Which of 11 crystals that contain cadmium has a shear modulus of 9 GPa, to within 1 GPa? We calculate the shear modulus with r2SCAN+rVV10 in the unnamed plane-wave code, one candidate at a time.

The volume per atom of each candidate is known from earlier calculations and is listed below.

```json
[
  {"candidate": "Be3CdO4", "structure": "I-42m", "volume per atom (Å³)": 8.7},
  {"candidate": "Cd2AsI", "structure": "P3m1", "volume per atom (Å³)": 33.0},
  {"candidate": "CdSO4", "structure": "Pmn2_1", "volume per atom (Å³)": 12.0},
  {"candidate": "CrAlCdS4", "structure": "Imma", "volume per atom (Å³)": 19.3},
  {"candidate": "CdCoSe2", "structure": "P-4m2", "volume per atom (Å³)": 23.5},
  {"candidate": "Cd2SeS", "structure": "P4/mmm", "volume per atom (Å³)": 21.3},
  {"candidate": "MgCdH4O4", "structure": "C2/m", "volume per atom (Å³)": 8.8},
  {"candidate": "MgZnCd2S2O2", "structure": "Amm2", "volume per atom (Å³)": 18.7},
  {"candidate": "Cr2CdS4", "structure": "spinel", "volume per atom (Å³)": 19.2},
  {"candidate": "CdI2", "structure": "P3m1", "volume per atom (Å³)": 35.9},
  {"candidate": "CdCl2", "structure": "R-3m", "volume per atom (Å³)": 24.7}
]
```

For crystals that contain cadmium, previous results suggest that the shear modulus is mostly lower where the volume per atom is larger. The choice is guided by this.

For the first candidate, Be3CdO4, the calculation gives 83 GPa. That is too high, so next we take a crystal with a larger volume per atom: Cd2AsI, whose volume per atom is 33.0 Å³. It gives 8 GPa. This result is within the tolerance of the target value, so the search stops, having needed two runs.